Our search covers 11 crystals that contain indium. The target is a mean nearest-neighbour distance of 2.22 Å with a tolerance of 0.03 Å. Each step is one calculation with PBEsol in SIESTA. Each candidate comes with a known mean atomic mass, as listed here.

```json
[
  {"candidate": "Ga3In4As6P (R3m)", "mean atomic mass (u)": 82},
  {"candidate": "InGeBiTe4 (I-4m2)", "mean atomic mass (u)": 130},
  {"candidate": "TiInAu (half-Heusler)", "mean atomic mass (u)": 120},
  {"candidate": "GaIn2Sb3 (P-3m1)", "mean atomic mass (u)": 111},
  {"candidate": "NaInO2 (P4mm)", "mean atomic mass (u)": 42},
  {"candidate": "ScAl2GaIn2N6 (Cm)", "mean atomic mass (u)": 40},
  {"candidate": "AlIn3N4 (Pmmm)", "mean atomic mass (u)": 53},
  {"candidate": "In2Bi (P6/mmm)", "mean atomic mass (u)": 146},
  {"candidate": "ScInSn (half-Heusler)", "mean atomic mass (u)": 93},
  {"candidate": "AgInTe2 (I-42d)", "mean atomic mass (u)": 119},
  {"candidate": "AlIn2AsP2 (P3m1)", "mean atomic mass (u)": 66}
]
```

A trend from earlier results guides the choice. Among crystals that contain indium, those whose mean atomic mass is higher mostly have a mean nearest-neighbour distance that is larger.

The first candidate is In2Bi, which gives 3.21 Å. Too high. To bring the value down, we move to a lower mean atomic mass. The next candidate is AlIn3N4 with 53 u, and it gives 2.22 Å. That is close enough to 2.22 Å, and the search ends with this crystal.